Using CP2K 2026.2 and rev-vdW-DF2, we sought the pressure at which the volume per atom of PtRu (WC type) comes to 14.297 Å³, with a tolerance of 0.020 Å³. The possible settings are 0, 2, 4, 6 and 8 GPa, and no others.

First result: 14.674 Å³, at 0 GPa.

Because pressure lowers the volume per atom, a result that is too high points to 2 GPa. That run gives 14.575 Å³.

A linear estimate from the last two runs puts the target at about 7.6 GPa, so we run the closest setting, 8 GPa, and get 14.300 Å³.

The result is within tolerance, which ends the search after three runs.